Which strain along [0001] under uniaxial stress yields a minimum direct gap of 2.435 eV (within 0.010 eV) for GaN (wurtzite)? We answer with r2SCAN+D3(BJ) calculations in GPAW 26.7.0. The calculations start from structures already relaxed with PBEsol. Only -2, -1, 0, +1 and +2 % are available as settings for the runs.

The search begins at 0 %, which gives 2.524 eV. That is too high, and one run does not show which way to go, so we try +1 %. It gives 2.429 eV. That is close enough to the target 2.435 eV, and the search ends. It takes two runs in total. Interpolation between the runs puts exactly 2.435 eV at about +0.94 %.